The task is to determine the pressure at which the band gap of SiGeP2 (P3m1) reaches 0.603 eV, within 0.010 eV. This is addressed by calculations with rVV10 in the unnamed plane-wave code. Calculations are available only at the following settings: 0, 0.5, 1 and 2 GPa.

The search begins at 0 GPa, which gives 0.880 eV. The opening run was placed at the end of the range and returned a value above the target. This leaves candidate settings on one side only. The run at 0.5 GPa follows and yields 0.796 eV.

Drawing a straight line through the two most recent results gives an estimate of about 1.65 GPa. At 2 GPa, the nearest setting available, the value is 0.606 eV. This satisfies the tolerance, and the search is concluded.